At which biaxial strain in the (0001) plane does the effective hole mass of SiC (P6_3mc) reach 0.762 mₑ, within 0.002 mₑ? Calculations with PBEsol in GPAW answer this. Each candidate setting must come from this list: -3.6, -2.4, -1.2 and 0 %.

Starting at 0 %, we get 0.634 mₑ.
The search starts at an extreme setting, and the value there is too low. That leaves only one direction to go. Setting −2.4 % comes next and yields 0.762 mₑ.
That meets the target of 0.762 mₑ within the tolerance, so no further runs are needed.